This search concerns VW4Si7Ge3 (Cm) and its mean nearest-neighbour distance. The target is 2.570 Å, with a tolerance of 0.002 Å. The setting to vary is the biaxial strain in the (100) plane, and the runs use PBEsol in the unnamed plane-wave code. We can run calculations at the following settings only: -3.6, -2.4, -1.2 and 0 %.

We begin with a run at -2.4 %. This gives 2.550 Å.

The current value is too low. From physics, stretching a crystal usually moves its atoms apart. The search therefore moves to -1.2 %. This run gives 2.569 Å. That meets the target of 2.570 Å. No further runs are needed.